We search among 11 crystals of space group Cmcm for one with a minimum direct gap of 4.78 eV. A difference of 0.20 eV is allowed. Each candidate is calculated in turn with HSE06@PBE in GPAW. The atomic positions and cells had been relaxed with r2SCAN before these runs.

For each candidate we already know the mean atomic mass:

```
candidate  mean atomic mass (u)
CsLuCdSe3                   110
LiI                          67
CsLuCdS3                     86
CsLuCdTe3                   134
NaSbO3                       39
BaSrZr2O6                    50
NaBCl4                       29
Ag2S                         83
K2TeOF4                      37
TlI                         166
CsAuO                       115
```

Among crystals of space group Cmcm, a higher mean atomic mass mostly goes with a smaller minimum direct gap. Earlier results show this. It guides our choice. We begin with CsLuCdTe3 and obtain 2.28 eV. The value is below the target. Next comes LiI, whose mean atomic mass is lower at 67 u. The result is 5.11 eV. Linear estimate puts the mean atomic mass at about 75 u, so Ag2S (83 u) is next. It gives 2.30 eV. No crystal was found. The wanted mean atomic mass lies between 67 u and 83 u, judging by the results and the rule that guided the search. The untried candidates all fall outside this range. The closest was LiI, with 5.11 eV.